Sought is the biaxial strain in the (0001) plane at which ZnCdO2 (R3m) has a mean nearest-neighbour distance of 2.023 Å (within 0.001 Å). Calculations with PBE+D3(BJ) in GPAW are used for this. The runs are restricted to -1, 0, +1 and +2 %.

The first run is made at 0 %, and 2.029 Å is obtained. It is known that stretching a crystal usually moves its atoms apart. With the current value too high, the search was therefore moved to -1 %, which gave 2.023 Å. With this, the target of 2.023 Å is met within the tolerance, and the search is ended.